Which of the crystals of the WC type reaches the target lattice parameter c

The target is a lattice parameter c of 5.3857 Å, within 0.1000 Å, among 12 crystals of the WC type. We evaluate the candidates singly with TPSS in VASP 6.6.1.

The known mean atomic mass of all candidates appears in the table below.

```
candidate	mean atomic mass (u)
CrN	33
NbN	53
PbAs	141
TiN	31
PbSb	164
WN	99
AlAg	67
InN	64
InP	73
PbBi	208
VN	32
TaN	97
```

Earlier work on crystals of the WC type shows the lattice parameter c mostly rising together with the mean atomic mass, so candidates with a higher mean atomic mass are expected to have a larger lattice parameter c.

The search starts with VN and yields 2.6489 Å.

The result falls short of the target. We therefore pick PbAs, whose mean atomic mass is higher at 141 u, and obtain 5.3184 Å.

This crystal meets 5.3857 Å, and the search concludes.